We search for the biaxial strain in the (0001) plane at which the strain normal to the plane of LuBO3 (R-3c) reaches 1.194 % within 0.300 %, using PBEsol calculations in VASP. The available settings are limited to -2, -1, +1 and +2 %.

Our starting point is +2 %, with a result of -2.541 %. We know that a crystal that is stretched in a plane usually gets thinner across it. As the present value is too low, the search continues with -1 % and obtains 1.306 %. The result meets the target of 1.194 % within the tolerance, so the search stops after two runs. Interpolation between the runs gives about -0.91 % as the setting for exactly 1.194 %.